The search determines the biaxial strain in the (001) plane at which the mean nearest-neighbour distance of K6ZnCdH10 (I-42m) reaches 2.195 Å to within 0.001 Å, using PET-OMat-S calculations in UPET. Values exist only at -2, -1, 0, +1 and +2 %, with no intermediate settings.

The search starts at 0 %, with 2.190 Å. The result is too low, and because stretching a crystal usually moves its atoms apart, the correction points toward +1 %. The run there gives 2.192 Å.

A linear estimate places the target at about +2.5 %. The run at the nearest setting, +2 %, yields 2.195 Å. This is within the tolerance of the target, and the search ends.